The biaxial strain in the (110) plane that gives CsAu (CsCl type) a chosen density

The target is a density of 7.397 g/cm³ for CsAu (CsCl type), within 0.010 g/cm³. The setting to vary is biaxial strain in the (110) plane. Each run uses AM05 in SIESTA. The settings at which a calculation may be performed are restricted to 0, +0.8, +1.6 and +2.4 %.

The first run is at +2.4 %. It gives 7.149 g/cm³. So far the result was too low. It is known that stretching a crystal usually lowers its density. That pointed to +1.6 % as the next setting. The run gave 7.231 g/cm³.

Draw a straight line through the last two results. It meets the target near −0.02 %. The closest setting is 0 %, which gives 7.403 g/cm³. This is within the tolerance. The search ends here.